The task is to pick, from 16 crystals of space group P3m1, a crystal with an elastic constant C33 of 381.3 GPa within 10.0 GPa. We calculate the elastic constant C33 with MACE-MPA-0 in MACE, one candidate at a time.

We begin from the volume per atom of each candidate, known from earlier calculations and shown in the table below.

```
candidate    volume per atom (Å³)
AgAuPd2Sn2                   18.6
GaIn2Sb2As                   31.9
Al4B4Sb5As3                  21.7
Sr3SiSe                      35.3
GaIn5SbAs5                   29.7
GaIn2As3                     27.8
SiGe2Pb3                     31.3
AlGa3PN3                     13.3
Mn3CdSe4                     27.5
YAlAsN                       20.7
TaCrWN3                       9.9
ZrHf2Nb3N6                   11.4
Mg2BeSeS2                    21.6
InCuPd                       16.2
Zn6TeSe4S                    24.1
Al2Ga6As7N                   22.1
```

Since earlier results for crystals of space group P3m1 show that a larger volume per atom mostly goes with a lower elastic constant C33, this trend serves as a guide in the search.

A first calculation for TaCrWN3 yields an elastic constant C33 of 511.2 GPa.

The value lies above the target, so the next candidate should have a larger volume per atom. We choose AgAuPd2Sn2 (18.6 Å³) and obtain 112.5 GPa.

Joining the two most recent results by a straight line, the target should lie at a volume per atom of roughly 12.7 Å³. We therefore try AlGa3PN3 (13.3 Å³) and obtain 244.4 GPa.

Being below the target, this points to a smaller volume per atom, so we try ZrHf2Nb3N6 at 11.4 Å³. It yields 379.6 GPa.

The result agrees with 381.3 GPa within the tolerance, so this is the crystal that was sought.